Calculations with PBEsol in the unnamed code serve to determine the biaxial strain in the (001) plane at which Ga2O3 (C2/m) reaches a mean nearest-neighbour distance of 1.862 Å, within 0.001 Å. The accessible settings are limited to -3, -2, -1 and 0 %, and no intermediate values can be run.

A first run at 0 % yields 1.867 Å. So far the result is too high, and stretching a crystal usually moves its atoms apart. This points to -2 % as the next setting, which yields 1.856 Å. A straight line through the last two runs reaches the target at about -0.9 %. The nearest available setting is -1 %, which gives 1.862 Å. That result lies within the tolerance, so the search stops here after three runs.